Which of 12 crystals that contain aluminium has a maximum zone-centre phonon frequency without LO shift of 703.95 cm⁻¹, within 20.00 cm⁻¹? I calculate the maximum zone-centre phonon frequency without LO shift with PBEsol in VASP 6.6.1, one candidate at a time.

The table gives the volume per atom of each candidate, taken from earlier calculations.

```
candidate          volume per atom (Å³)
AlInBiAs (Pmm2)                   29.81
AlNiAg (I4mm)                     13.56
CaMgAl4O8 (F-43m)                 10.18
AlMoC2 (P-6m2)                    11.38
AlGa3S6 (R3)                      17.73
Al3InAs2P2 (Pmm2)                 22.82
AlCuAg (Pmmm)                     17.48
Al7Ni (I4/mmm)                    14.98
Al4CuIr (I422)                    15.01
Al2GaInSb4 (Amm2)                 30.40
AlIn3Sb4 (I-42m)                  33.19
AlCu2Ag (P-3m1)                   13.73
```

For crystals that contain aluminium, a larger volume per atom has mostly gone with a lower maximum zone-centre phonon frequency without LO shift in earlier results, and this guided my choice.

For Al2GaInSb4, the first candidate, I get 316.99 cm⁻¹.

Since the value is below the target, I choose AlMoC2, whose volume per atom is smaller at 11.38 Å³. Its result is 694.41 cm⁻¹.

So this crystal is the one I was looking for, found after two runs.